## Selection by formation energy from crystals of three elements

The task in this entry is to find, among 9 crystals of three elements, one whose formation energy is -0.62 eV/atom within 0.07 eV/atom. Each candidate is calculated separately with PBE in CP2K. From earlier calculations, the candidates have the mean nearest-neighbour distances shown here.

\begin{tabular}{lrr}
\hline
candidate & structure & mean nearest-neighbour distance (Å) \\
\hline
TiSnS4 & Cmmm & 2.4537 \\
GaInO3 & P6\_3/mmc & 2.0241 \\
Al4GaSb5 & R3m & 2.7020 \\
TiSiGe & C2/c & 2.5908 \\
Ti2SnO6 & C222 & 1.8317 \\
Nb3CN2 & P6\_322 & 2.2277 \\
Hf5CN4 & R-3m & 2.2633 \\
ZrSnO3 & cubic perovskite & 2.2661 \\
TaNbN2 & Pmma & 2.2120 \\
\hline
\end{tabular}

Among crystals of three elements, a larger mean nearest-neighbour distance has mostly gone with a higher formation energy in earlier results. I let this guide which candidate to try.

Beginning with ZrSnO3, I get -2.32 eV/atom. The result stays under the target, so the next candidate should have a larger mean nearest-neighbour distance. For Al4GaSb5, with 2.7020 Å, I get -0.19 eV/atom. Drawing a straight line through the two latest results, I expect the target at a mean nearest-neighbour distance of roughly 2.6140 Å. Among those left, TiSiGe, at 2.5908 Å, is nearest, and I obtain -0.46 eV/atom. From the last two results, a straight line points to a mean nearest-neighbour distance of about 2.5249 Å. I take TiSnS4, whose mean nearest-neighbour distance of 2.4537 Å is the closest remaining, and get -0.67 eV/atom. The search is complete after four runs, since this is the crystal sought.